Which of 12 crystals that contain iron has a Fermi velocity of 1.10 ×10⁵ m/s, within 0.04 ×10⁵ m/s? We calculate the Fermi velocity with vdW-DF-cx in SIESTA, one candidate at a time. A prior relaxation with PBEsol supplies the structures used here. Already known for each candidate is the mean atomic mass, listed here:

```
candidate   structure  mean atomic mass (u)
FeNi           P4/nmm                    57
Fe2NiCu          R-3m                    58
FeCoNiPd         Pmm2                    70
Fe2CoNi          R-3m                    57
FeCo2Ni        P4/mmm                    58
FeNiPdPt          R3m                   104
MnAlFe2       Heusler                    48
FePt        CsCl type                   125
Fe3Pt      Cu3Au type                    91
GaFe2Au        P4/mmm                    95
TiFeCoNi         Pmm2                    55
FePt3      Cu3Au type                   160
```

Earlier results on crystals that contain iron guide the selection. Where the mean atomic mass is higher, the Fermi velocity is mostly higher as well.

For FePt3, the first candidate, the calculation gives 2.99 ×10⁵ m/s.

That is too high, so the next candidate has a lower mean atomic mass: FeNi, at 57 u. It gives 2.98 ×10⁵ m/s.

The result exceeds the target. We move to a lower mean atomic mass and pick MnAlFe2 (48 u), which gives 1.09 ×10⁵ m/s.

The result matches the target of 1.10 ×10⁵ m/s within the tolerance. This is the crystal the search looks for.